## Search over biaxial strain in the (0001) plane for a chosen mean nearest-neighbour distance of MoTeSe (P6_3mc)

Calculations with PBE+D3(BJ) in VASP 6.6.1 were used to find at which biaxial strain in the (0001) plane the mean nearest-neighbour distance of MoTeSe (P6_3mc) came to 2.593 Å, within 0.001 Å. The runs were restricted to the following settings: -1, -0.5, 0, +0.5 and +1 %.

Starting at 0 %, the calculation returned 2.596 Å.

The value so far was too high. Since stretching a crystal usually moves its atoms apart, the next run used -0.5 %, which gave 2.593 Å. With this value inside the tolerance, the search was complete after two runs.